### Selecting one of the crystals of space group Fm-3m that contain oxygen by lattice parameter a

The aim is to find which of 11 crystals of space group Fm-3m that contain oxygen has a lattice parameter a of 7.8544 Å, to within 0.0100 Å. The lattice parameter a is calculated for one candidate at a time with PBE in VASP 6.6.1. The table below lists the known mean atomic mass of each candidate.

```
candidate,mean atomic mass (u)
K2NbVO6,31.80
Ba2CoMoO6,52.55
Ba2NbAlO6,49.05
HfRuPb2O6,79.00
BaNb2PbO6,62.63
Sr2TiPbO6,52.63
Sr2AlBiO6,50.72
CoPb2TeO6,69.69
Sc2AlFeO6,26.87
BaSrNb2O6,50.68
NaLaSn2O6,49.53
```

Previous results show a tendency, within crystals of space group Fm-3m that contain oxygen, for a higher mean atomic mass to go with a larger lattice parameter a. This informs the order in which candidates are examined. The search starts with HfRuPb2O6, which gives 8.1037 Å. This is too high, so a crystal with a lower mean atomic mass comes next: CoPb2TeO6, whose mean atomic mass is 69.69 u. It gives 8.0778 Å. With the value above the target, a candidate with a lower mean atomic mass is needed, and Sr2TiPbO6 (52.63 u) gives 8.2149 Å. The result for Sr2TiPbO6 moved away from the target, against the rule of thumb, so the mean atomic mass is evidently not the only factor. The search continues. Since the result is above the target, K2NbVO6 is chosen next for its lower mean atomic mass of 31.80 u. Its result is 7.8552 Å. K2NbVO6 gives 7.8552 Å, close enough to 7.8544 Å. The search took four runs.